For YIn3 (Cu3Au type), the biaxial strain in the (001) plane is sought at which its density of states near the Fermi level comes to 0.480 states/eV per atom, within 0.004 states/eV per atom, by means of PBE calculations performed with Quantum ESPRESSO. Calculations are available only at -4.5, -3, -1.5 and 0 %, so the answer can be given only in terms of these settings.

The search begins at 0 %, where the calculation yields 0.447 states/eV per atom. The opening run used a setting at the limit of the range, and its value turned out to be too low. This left only one side of the range open, so the search moved on to -3 %, where the value was 0.481 states/eV per atom. The result is thus within the tolerance, which concludes the search after two runs. By interpolation between the runs, a value of exactly 0.480 states/eV per atom corresponds to a setting of about -2.91 %.